## Search among crystals that contain tantalum for a target density of states near the Fermi level

The aim is to find, among 9 crystals that contain tantalum, one with a density of states near the Fermi level of 0.410 states/eV per atom ± 0.020 states/eV per atom. Candidates are calculated one by one with PBE in CP2K 2026.2. The following table gives the mean nearest-neighbour distance of every candidate. The values come from earlier calculations.

```
candidate           mean nearest-neighbour distance (Å)
TaAs (zinc blende)                                 2.51
TaVB2 (P-6m2)                                      2.16
TaVS5 (I4mm)                                       2.24
TaNb2C3 (Cm)                                       2.26
Ta4NbC5 (I4/mmm)                                   2.22
Zr2Ta2SiC3 (R3m)                                   2.31
TaWMo2C4 (P-6m2)                                   2.10
TaN (wurtzite)                                     1.97
ZrTaWN3 (P3m1)                                     2.19
```

Earlier results for crystals that contain tantalum show that those with a larger mean nearest-neighbour distance mostly have a higher density of states near the Fermi level. This guides the choice.

The search begins with TaNb2C3. The calculated density of states near the Fermi level is 0.817 states/eV per atom.

This is too high. A crystal with a smaller mean nearest-neighbour distance is next: TaVB2, with 2.16 Å. It gives 0.175 states/eV per atom.

Drawing a straight line through the last two results gives a mean nearest-neighbour distance near 2.20 Å. Next is ZrTaWN3, with 2.19 Å. It gives 0.455 states/eV per atom.

The search ends without a match. Based on the results so far and the search rule, the wanted crystal should have a mean nearest-neighbour distance between 2.16 Å and 2.19 Å. No untried candidate falls in that range. The closest result was for ZrTaWN3, at 0.455 states/eV per atom.